## Searching crystals that contain indium for a wanted band gap

Calculations with LDA in SIESTA 5.4.2, one candidate at a time, should find which of 13 crystals that contain indium has a band gap of 0.24 eV within 0.04 eV. r2SCAN provides the relaxed crystal structures that these calculations start from. The following table shows the mean atomic mass, known in advance for every candidate.

```
candidate    structure  mean atomic mass (u)
Ti2In5          P4/mbm                    96
AlIn2AsP2         P3m1                    66
Y4InAgHg2         R-3m                   122
In4AsP3          P-43m                    78
Sc3In4BN8         P3m1                    45
ScAl3In4N8          Pm                    44
In2O3            P-3m1                    56
InTlSe2         I4/mcm                   119
InPd2Bi         Pmn2_1                   134
Al2In6AsP7        P3m1                    65
ZrAlInC          P-6m2                    61
InAuSb          P4/nmm                   145
In3B2Sb3As2        R3m                    88
```

To choose among the candidates, the search uses what earlier results show for crystals that contain indium, namely that a higher mean atomic mass mostly comes with a smaller band gap.

The first candidate, In2O3, gives 0.66 eV.

Too high, so we pick a crystal with a higher mean atomic mass, namely Ti2In5 at 96 u. It yields 0.00 eV.

A linear estimate gives a mean atomic mass of about 81 u. In4AsP3 comes nearest among the remaining candidates, with 78 u, and its result is 0.22 eV.

This crystal is therefore the one the search looks for.